# On the Debye temperature of crystals that contain tin and the choice of a crystal with a set value

Which of 11 crystals that contain tin comes to a Debye temperature of 211.39 K, within 10.00 K, was determined through successive vdW-DF-cx calculations in SIESTA, one candidate per run. For all candidates, the mean atomic mass is known beforehand, as shown below.

```json
[
  {"candidate": "LiMgPdSn", "structure": "F-43m", "mean atomic mass (u)": 64.1},
  {"candidate": "SnTe", "structure": "rock salt", "mean atomic mass (u)": 123.2},
  {"candidate": "ZnAg2SnS4", "structure": "I-42m", "mean atomic mass (u)": 66.0},
  {"candidate": "SiSnC2", "structure": "P-4m2", "mean atomic mass (u)": 42.7},
  {"candidate": "GeSnPb2", "structure": "P-4m2", "mean atomic mass (u)": 151.4},
  {"candidate": "KLaSn2O6", "structure": "P4/mmm", "mean atomic mass (u)": 51.1},
  {"candidate": "Si3Sn", "structure": "P-4m2", "mean atomic mass (u)": 50.7},
  {"candidate": "OsSnSe", "structure": "Pmn2_1", "mean atomic mass (u)": 129.3},
  {"candidate": "Cu2ZnSnS4", "structure": "I-42m", "mean atomic mass (u)": 54.9},
  {"candidate": "HfSnC2", "structure": "P-4m2", "mean atomic mass (u)": 80.3},
  {"candidate": "CsSnI3", "structure": "cubic perovskite", "mean atomic mass (u)": 126.5}
]
```

In earlier results for crystals that contain tin, the Debye temperature mostly falls as the mean atomic mass rises, and this relation guided which candidate came next.

The search begins with GeSnPb2, which gives 146.40 K. As the value is below the target, CsSnI3 is chosen next for its lower mean atomic mass of 126.5 u, and it gives 130.85 K. For CsSnI3, the value went in the opposite direction to that expected, so the mean atomic mass alone does not determine the outcome. Since the value falls short of the target, the next candidate is HfSnC2, whose mean atomic mass is lower at 80.3 u. Its result is 315.88 K. The value being too high, the search turns to SnTe, which has a higher mean atomic mass (123.2 u). Its calculated value is 211.81 K. SnTe meets the target with 211.81 K, after four runs.